Finding the pressure that gives K2ZrZnO4 (F-43m) a target mean nearest-neighbour distance

This search looks for the pressure at which K2ZrZnO4 (F-43m) reaches a mean nearest-neighbour distance of 2.358 Å, within 0.004 Å. I ran the calculations with PBE in Quantum ESPRESSO 7.5. Only the settings 0, 1.5, 3 and 6 GPa are open to me for calculations.

I started at 0 GPa and obtained 2.377 Å. So far the result is too high. It is known that pressure usually brings the atoms closer together. On that basis I continued with 1.5 GPa, which gave 2.356 Å. The result lies within the tolerance of the target, so no further runs are needed. Interpolating between the runs, exactly 2.358 Å would be reached at about 1.36 GPa.